## Volume per atom of Al3AsPN (P3m1) as a function of strain along [0001] under uniaxial stress

This section finds the strain along [0001] under uniaxial stress giving Al3AsPN (P3m1) a volume per atom of 16.991 Å³, within 0.020 Å³, using LDA calculations in GPAW. No runs are provided outside the set -2.4, -1.2, 0, +1.2 and +2.4 %.

Run 1: 0 %, result 17.194 Å³. Value so far: too high. Physically, stretching a crystal usually gives it more volume. The search therefore moves to -1.2 %, with the result 17.095 Å³.

Fitting a straight line to the last two results puts the target near -2.5 %. The run at -2.4 %, the closest available setting, gives 17.001 Å³. With 17.001 Å³ at -2.4 %, the target of 16.991 Å³ is met after three runs.